There are 10 crystals that contain gallium. We need one with a maximum zone-centre phonon frequency without LO shift of 708.1 cm⁻¹ within 20.0 cm⁻¹. Each candidate is run separately with SevenNet-0 in SevenNet 0.13.0. Known mean atomic mass for all candidates:

| candidate | mean atomic mass (u) |
|---|---|
| AlGaBAs3 (P3m1) | 55 |
| AlGa4SbAs4 (R3m) | 73 |
| GaAlN2 (R-3m) | 31 |
| AlGaCu2O4 (P2/m) | 36 |
| La2ScGaO6 (P-6m2) | 49 |
| Gd2GaAu2Sb (P-6m2) | 150 |
| Ga3SbS4 (I4/mmm) | 57 |
| AlGa2PN2 (I-4m2) | 38 |
| Al2Ga4Sb3P3 (P-4m2) | 66 |
| GaAg3O3 (R32) | 63 |

In earlier results for crystals that contain gallium, mean atomic mass and maximum zone-centre phonon frequency without LO shift mostly move in opposite directions. A higher mean atomic mass points to a lower maximum zone-centre phonon frequency without LO shift. The next candidate is picked on that basis.

We start with AlGa4SbAs4. Result: 295.1 cm⁻¹. Below target. Next candidate: GaAlN2, whose mean atomic mass is lower at 31 u. Result: 727.7 cm⁻¹. That matches the target of 708.1 cm⁻¹. This is the crystal sought.